Which pressure gives Mg3Zn2CdO6 (P3m1) a band gap of 1.69 eV, within 0.01 eV? We address this with PBEsol calculations in VASP 6.6.1. Calculations are available only at 0, 2.5, 5 and 7.5 GPa.

We begin with 0 GPa, which gives 1.54 eV. The first run used a setting at one end of the range and gave a value that is too low. Only settings on one side remain. The next run therefore uses 5 GPa, which gives 1.64 eV. Fitting a straight line to the last two points gives roughly 7.5 GPa. The nearest setting we can use is 7.5 GPa. It returns 1.69 eV. The search is complete after three runs, as this result lies within the tolerance.

The runs described above are collected below in the order performed.

<table>
<tr><th>pressure (GPa)</th><th>band gap (eV)</th></tr>
<tr><td>0</td><td>1.54</td></tr>
<tr><td>5</td><td>1.64</td></tr>
<tr><td>7.5</td><td>1.69</td></tr>
</table>